### Selecting among crystals of space group P2/c by formation energy

The aim is to identify one of 13 crystals of space group P2/c with a formation energy of -1.573 eV/atom, accurate to 0.030 eV/atom, and PBE+U calculations in VASP 6.6.1 are carried out candidate by candidate. Previous calculations have established the volume per atom for each candidate, and the table that follows gathers these results.

| candidate | volume per atom (Å³) |
|---|---|
| RbVMn2O7 | 12.6 |
| RbV2FeO7 | 13.4 |
| NaV2CrO7 | 12.9 |
| NaCoW2O8 | 12.2 |
| Mn3CoCu2O8 | 10.8 |
| CsV2CoO7 | 13.6 |
| NiWO4 | 11.2 |
| NaVW2O8 | 12.4 |
| RbV2CrO7 | 13.3 |
| CsV2CrO7 | 14.1 |
| KV2CrO7 | 12.8 |
| Li2VNi3O8 | 10.6 |
| YNb2CoO8 | 12.3 |

Among crystals of space group P2/c, earlier results indicate that a larger volume per atom mostly goes together with a lower formation energy, which served as a guide in selecting the next candidate. Calculated first, NaVW2O8 has a formation energy of -2.311 eV/atom. Because the last value is too low, Li2VNi3O8 is chosen next for its smaller volume per atom of 10.6 Å³, yielding -1.567 eV/atom. This value matches the target of -1.573 eV/atom within the tolerance, so this crystal is the one sought.